The goal is the biaxial strain in the (001) plane at which Ni2Pt2Si3Ge (Pm) has an in-plane stress of −4.61 GPa, to within 0.40 GPa. Runs use PBEsol in the unnamed code. Settings available for runs: -1.6, -0.8, +0.8 and +1.6 %. Intermediate values are not covered.

The search begins at +0.8 %, with a result of 2.16 GPa.

So far the result is too high. It is known that more stretching needs more tensile stress, so −1.6 % is the next setting to try. It gives −4.66 GPa.

This meets the target of −4.61 GPa within tolerance, and the search ends after two runs in total.

An interpolation between the runs puts the exact value of −4.61 GPa at about −1.582 %.